The minimum direct gap of crystals that contain germanium: locating a crystal with a wanted value

Among 15 crystals that contain germanium, the one with a minimum direct gap of 3.423 eV is to be found, to within 0.200 eV. The candidates are calculated one at a time in VASP with r2SCAN. The crystal structures used here had been relaxed beforehand with a different method, PBE.

Each candidate has a known mean atomic mass, and these values are listed in the following table.

```
candidate     structure  mean atomic mass (u)
SrGeTeS6           P312                 53.36
ZrHfGe2O8          C2/m                 45.25
GeSnO4            F-43m                 42.56
Si2GeSnO8            P3                 31.29
Li2WGeO6            R-3                 36.63
Si2Ge             P-3m1                 42.93
SiGe3O8            C2/m                 31.16
HfSiGe2O6        P4/mmm                 44.78
MnGeO3              R3c                 35.11
Si9Ge               R3m                 32.54
Si3GeO8            P3m1                 23.74
SiGeSn2O8          C2/m                 38.84
Zn4SiGeSn2N8         P1                 44.48
SiGeO4            P-3m1                 27.45
Y2SiGeO7             Pm                 35.50
```

For crystals that contain germanium, the mean atomic mass and the minimum direct gap have mostly moved in opposite directions in earlier results: a higher mean atomic mass went with a smaller minimum direct gap. The next candidate is chosen on this basis. The calculation is first made for SiGeO4, giving 4.410 eV. The value is too high. The next candidate is therefore Si2GeSnO8, whose mean atomic mass of 31.29 u is higher, and 3.372 eV is found for it. So the answer is Si2GeSnO8: its result of 3.372 eV meets the target.